Of 9 crystals of three elements, one is sought whose minimum direct gap comes to 2.492 eV, within 0.090 eV. Each candidate is calculated in turn with vdW-DF in SIESTA. Relaxation of the crystal structures was done first, with PBEsol.

The mean atomic mass of each candidate is already known:

```
candidate,structure,mean atomic mass (u)
LiBiO3,P2_1/c,52.8
ScInN2,P3m1,46.9
TaNbO5,C2/m,50.6
LuVO4,I4_1/a,48.3
ZrTiO4,P-4m2,33.8
MgSiO3,C2/m,20.1
ScInN2,C2/m,46.9
YScN2,C2/m,40.5
AlGa2N3,Cm,34.7
```

Earlier results for crystals of three elements show that those with a higher mean atomic mass mostly have a smaller minimum direct gap. This guides the choice among the candidates.

The calculation for YScN2 comes first and yields 0.681 eV. The result is too low. A crystal with a lower mean atomic mass follows, ZrTiO4 at 33.8 u, and gives 2.482 eV. This crystal meets the target of 2.492 eV within the tolerance and is the one that was looked for.